# Searching crystals that contain magnesium for a given refractive index

Target: a refractive index of 1.720, give or take 0.030. Candidates: 12 crystals that contain magnesium. Method: PBE in the unnamed code, one crystal per run. From earlier calculations, the minimum direct gap of each candidate is already known:

| candidate | minimum direct gap (eV) |
|---|---|
| MgSe (rock salt) | 2.4 |
| MgF2 (P4_2/mnm) | 6.8 |
| MgSe (R3m) | 2.6 |
| SrMgCl4 (Cmc2_1) | 4.9 |
| Mg3Zn3TeSe3S2 (P31m) | 1.6 |
| MgZn2Cd2S5 (R3m) | 1.5 |
| MgO (wurtzite) | 3.4 |
| Ba3MgNb2O9 (P-3m1) | 3.0 |
| MgS (wurtzite) | 3.4 |
| KMgP (P4/nmm) | 1.7 |
| MgSe (zinc blende) | 2.6 |
| MgS (rock salt) | 3.6 |

For crystals that contain magnesium, earlier results point one way: a larger minimum direct gap mostly comes with a lower refractive index. The choice of candidate follows this. The first crystal calculated is KMgP. Result: 2.459. Above target. Next is SrMgCl4, with a larger minimum direct gap of 4.9 eV. Result: 1.713. That settles it. This crystal is the one looked for.